At which share of Al replaced by Ga does the density of Al2SbAs (P-4m2) reach 4.90 g/cm³, within 0.07 g/cm³? PET-OMat-S calculations in UPET answer this. Calculations are available only at the following settings: 0, 25, 50, 75 and 100 %.

The run at 100 % comes first and gives 5.19 g/cm³.

A value that is too high at an extreme setting leaves one direction open. The search moves to 75 %, which gives 4.87 g/cm³.

The value falls inside the tolerance around the target, 4.90 g/cm³, and the search ends.